Search over pressure for a target mean nearest-neighbour distance in Fe5Ni3Pt2 (P2/m)

This section determines the pressure that gives Fe5Ni3Pt2 (P2/m) a mean nearest-neighbour distance of 2.47 Å, within 0.01 Å, from PET-OMat-S calculations in UPET. The available settings are limited to 0, 4, 8 and 12 GPa.

The first run, at 8 GPa, gives 2.44 Å. We know that pressure usually brings the atoms closer together. As the present value is too low, the search continues with 0 GPa and obtains 2.52 Å. The last two runs define a straight line that meets the target at about 5.0 GPa. We therefore calculate at 4 GPa, the nearest option, which gives 2.48 Å. The search therefore ends after three runs, since the result falls within the tolerance.